### Dependence of the minimum direct gap of C (diamond) on pressure

At what pressure does C (diamond) have a minimum direct gap of 5.620 eV, within 0.005 eV? Calculations with PBE in ABINIT answer this. Calculations are available only at the following settings: 0, 4, 8, 12 and 16 GPa.

At 16 GPa, the starting point, the result is 5.708 eV.

Too high a value at the very first setting, which lies at one end of the range, leaves settings on one side only. Of these, 8 GPa is tried next and gives 5.661 eV.

A straight line through the last two runs reaches the target at about 1.0 GPa. The nearest available setting is 0 GPa, which gives 5.610 eV.

The target now lies between the results at 0 GPa and 8 GPa, so the next run is at 4 GPa, between them. It gives 5.636 eV.

No setting meets the target. Neighbouring settings 0 GPa and 4 GPa give results on either side of 5.620 eV, both outside the tolerance. Of the two, 0 GPa comes closest with 5.610 eV, and a linear interpolation places the target at about 1.5 GPa.